The task is to find the strain along [111] under uniaxial stress at which GaAs (zinc blende) has a maximum zone-centre phonon frequency without LO shift of 269.17 cm⁻¹, to within 0.70 cm⁻¹, using calculations with PBE+D3(BJ) in SIESTA. For this task, the runs have been set up at -4.5, -3, -1.5 and 0 % and at no other settings.

At −1.5 %, where we start, the calculation gives 272.76 cm⁻¹.

The value lies above the target. Since one run does not show the direction, we try −3 % next, which gives 277.43 cm⁻¹.

A linear estimate from the last two runs puts the target at roughly −0.3 %. The nearest setting available is 0 %, which gives 269.23 cm⁻¹.

This lies within the tolerance of the target, so the search ends here.